**Sifting through crystals that contain vanadium for a given maximum atomic spin moment**

The search here runs through 9 crystals that contain vanadium, looking for a maximum atomic spin moment of 0.549 μB within 0.030 μB. Each candidate is calculated in turn with BLYP, using SIESTA. Earlier calculations already give the mean nearest-neighbour distance of each candidate, as the table shows.

```
candidate  structure  mean nearest-neighbour distance (Å)
TiVO4           Cmmm                                1.954
V2CuO6          C2/m                                1.760
V3CrO6            R3                                1.998
CsRbVF6        F-43m                                2.178
Ti2TaVO8        Immm                                1.996
HfVO4           Cmmm                                1.992
VO2         P4_2/mnm                                1.941
K2VCS          P-6m2                                2.618
NbVO4           Cmmm                                2.022
```

Earlier results for crystals that contain vanadium show that those with a larger mean nearest-neighbour distance mostly have a larger maximum atomic spin moment as well, which helps guide the choice.

First up is HfVO4, with a result of 1.040 μB. Too high, then. Next is V2CuO6, whose mean nearest-neighbour distance of 1.760 Å is smaller, and it yields 0.553 μB. That matches the target of 0.549 μB, so this crystal is the one sought.